**Finding the share of Ta replaced by Sb that gives Ta2O5 (Pmmn) its wanted lattice parameter a**

The task: find the share of Ta replaced by Sb that gives Ta2O5 (Pmmn) a lattice parameter a of 3.833 Å, within 0.001 Å. We use PET-MAD-S 1.6+D3(BJ) in UPET 0.3.1. The available runs use 0, 6.25, 12.5 and 25 %, and nothing lies in between.

A first run at 25 % returns 3.846 Å. The search starts at the end of the available range, but the value there is too high. As a result, every remaining candidate lies on one side, and 6.25 % comes next. It yields 3.839 Å. The value moves toward the target without reaching it. A run further on, at 0 %, returns 3.833 Å. That is close enough to the target of 3.833 Å, and the search ends here.

All runs from the steps above appear in the table below, in the sequence in which they take place.

| share replaced (%) | a (Å) |
|---|---|
| 25 | 3.846 |
| 6.25 | 3.839 |
| 0 | 3.833 |